Which biaxial strain in the (001) plane gives ScAlN2 (P-4m2) a maximum zone-centre phonon frequency without LO shift of 673 cm⁻¹, to within 1 cm⁻¹? We find out by calculating with PBE in CP2K 2026.2. The settings we can actually compute are -2.4, -1.6, -0.8 and 0 %, and that is the full list.

We begin with 0 %, which gives 648 cm⁻¹. Starting at an end of the range, we get a value that is too low. That leaves one direction to search in. -1.6 % comes next and gives 664 cm⁻¹. If we draw a straight line through the last two points, it reaches the target near -2.50 %. We run the closest available setting, -2.4 %, and get 674 cm⁻¹. Close enough: the result sits within the tolerance, so the search ends here.